### Screening crystals of space group I-4 for a required density

We look among 10 crystals of space group I-4 for one with a density of 5.076 g/cm³, to within 0.100 g/cm³. Each candidate is calculated separately with WC in GPAW 26.7.0.

The candidates and their known mean atomic mass are listed below.

| candidate | mean atomic mass (u) |
|---|---|
| BPO4 | 17.63 |
| In2CdTe4 | 121.78 |
| AlGa4As5 | 68.05 |
| Ga4SbAs5 | 77.53 |
| Ga4InAs5 | 76.83 |
| ZnCdSn2Sb4 | 112.78 |
| Be2GeSnAs4 | 63.63 |
| BNO4 | 14.80 |
| BSbO4 | 32.76 |
| In2AgAuS4 | 82.84 |

Earlier results for crystals of space group I-4 show that those with a higher mean atomic mass mostly have a higher density. We use this to guide the choice of the next candidate.

1. The first candidate is In2CdTe4, and its density comes out at 5.915 g/cm³.
2. Since the value is too high, the next choice is Ga4SbAs5, whose mean atomic mass of 77.53 u is lower. It yields 5.147 g/cm³.

This crystal meets the target of 5.076 g/cm³ within the tolerance, so it is the one we were looking for, found after two runs.